# Searching titanium vacancies for a given defect formation energy

The task is to pick, from 9 titanium vacancies, a crystal whose defect formation energy is 2.368 eV, within 0.500 eV. The defect formation energy is computed with MACE-MPA-0 in MACE, one candidate after another. The outward shift of the neighbours values below come from earlier calculations, one for each candidate.

| candidate | crystal structure | defect | mean outward shift of neighbours (Å) |
|---|---|---|---|
| ZrHfTi4N6 | C2/m | Ti vacancy (site 1 of 2), cell of 23 atoms | 0.07 |
| HfTiO4 | P2_1 | Ti vacancy, cell of 23 atoms | 0.21 |
| HfTi7Si8 | Pm | Ti vacancy (site 6 of 7), cell of 31 atoms | -0.08 |
| TiN | I4/mmm | Ti vacancy, −4.5% biaxial strain in the (001) plane, cell of 31 atoms | 0.00 |
| HfTi2NbO8 | Cm | Ti vacancy (site 2 of 2), cell of 35 atoms | 0.21 |
| Ti4HgPbC2 | P-6m2 | Ti vacancy (site 2 of 2), cell of 31 atoms | 0.10 |
| Ti4H5 | P-42m | Ti vacancy, cell of 35 atoms | -0.07 |
| Hf3Ti3C2N4 | Cm | Ti vacancy (next to 3 C and 3 N), cell of 35 atoms | 0.11 |
| Ti4PbP6O24 | R-3 | Ti vacancy (site 2 of 2), cell of 34 atoms | 0.33 |

For titanium vacancies, earlier results show that those with a larger outward shift of the neighbours mostly have a higher defect formation energy. That helps decide which candidate to try next.

1. I started with the Ti vacancy in Hf3Ti3C2N4, whose defect formation energy comes out as 4.571 eV.
2. The value is above the target. A crystal with a smaller outward shift of the neighbours is needed, so I took the Ti vacancy in ZrHfTi4N6 (outward shift of the neighbours of 0.07 Å), and it gives 3.410 eV.
3. A straight line through the last two results puts the target at an outward shift of the neighbours of about 0.03 Å. Of the remaining candidates, the Ti vacancy in TiN is closest, at 0.00 Å, and it gives -0.428 eV.

After three runs, the search ends without a match. Going by the results so far and the rule that guided the search, the crystal we want should have an outward shift of the neighbours between 0.00 Å and 0.07 Å, but none of the candidates left untried falls in that range. The closest result was that of the Ti vacancy in ZrHfTi4N6, at 3.410 eV.